The aim here is to find the strain along [110] under uniaxial stress at which the volume per atom of ThAl8Fe4 (I4/mmm) reaches 14.49 Å³, within 0.01 Å³. Calculations with PBEsol in the unnamed code provide the answer. Because runs can only be performed at -0.75, 0, +0.75 and +1.5 %, the question comes down to choosing among these settings.

Starting at 0 %, the calculation returns 14.56 Å³. It is known that stretching a crystal usually gives it more volume. Since the value found so far is too high, the search shifts accordingly to -0.75 %, where the result is 14.50 Å³. This is within the tolerance of the target value, so no further runs are needed.